We looked for the biaxial strain in the (0001) plane at which the in-plane stress of ZnCdHgS3 (P3m1) comes to −1.532 GPa, give or take 0.200 GPa. All runs were done with PBE in GPAW. Keep in mind that results exist only at -2, -1, +1 and +2 %.

The first run, at −2 %, gives −1.989 GPa. The value so far is too low. Since more stretching needs more tensile stress, the next setting to try is −1 %, which gives −0.980 GPa. Between the neighbouring settings −2 % and −1 % the result passes the target of −1.532 GPa, but both miss it by more than the tolerance. So no setting fits. The closest one is −2 %, with −1.989 GPa, and a straight line between the two results crosses the target at about −1.5 %.